What pressure brings the band gap of MgHgS2 (P-4m2) to 1.250 eV, within 0.007 eV? This was settled by calculations with LDA, using GPAW. Calculations are restricted to the settings 0, 1, 2 and 4 GPa, and no others can be run.

A value of 1.101 eV was obtained from the first run, at 0 GPa. Since the first run already used an extreme setting and its value came out too low, the search could only continue in one direction. The next run was made at 1 GPa, which gave 1.139 eV. A linear estimate from the last two runs puts the target at about 3.9 GPa, so the nearest setting available, 4 GPa, was used next. It gave 1.247 eV. With this result the target of 1.250 eV is reached within the tolerance, and the search was ended after three runs.